To find where the lattice parameter a of SrTiO3 (cubic perovskite) equals 3.9237 Å within 0.0020 Å, we vary the pressure and calculate each setting with rigid-ion Morse in LAMMPS. We compute this quantity only at 0, 1.5, 3, 4.5 and 6 GPa.

Starting at 6 GPa, we obtain a value of 3.8799 Å. So far the value is too low. The known trend that pressure usually shortens the lattice parameters points toward 4.5 GPa, and the run there produces 3.8900 Å. The straight line through the two most recent points crosses the target at roughly -0.5 GPa. Running at 0 GPa, as close as the settings allow, gives 3.9226 Å. With this value inside the tolerance around the target of 3.9237 Å, the search concludes.